**Tuning the electron affinity of AlSb (wurtzite) by thickness of a film with (10-10) faces**

The question for AlSb (wurtzite) is which thickness of a film with (10-10) faces puts its electron affinity at 3.908 eV, allowing 0.001 eV either way. We find out with PBEsol calculations in Quantum ESPRESSO. Calculations were possible only at 3.8, 7.5, 11.3 and 15 Å.

Our first run is at 15 Å, and it comes out at 3.917 eV. Because the starting setting was already at the edge of the range, a result that is too high leaves the search with only one direction to move in. Trying 7.5 Å next gives 3.908 eV. The result is within the tolerance, so the search is complete after two runs in total.